The task: find the strain along [11-20] under uniaxial stress at which SiSn3O8 (R-3) has a density of 6.895 g/cm³, to within 0.004 g/cm³. Each run is a rigid-ion Morse calculation in LAMMPS. Only the settings 0, +1, +2 and +3 % are available for runs.

Start with +2 %: the result is 6.840 g/cm³. Because stretching a crystal usually lowers its density, a value that is too low points to 0 %. That run gives 6.894 g/cm³. The result is within the tolerance, so no more runs are needed. The search took two runs.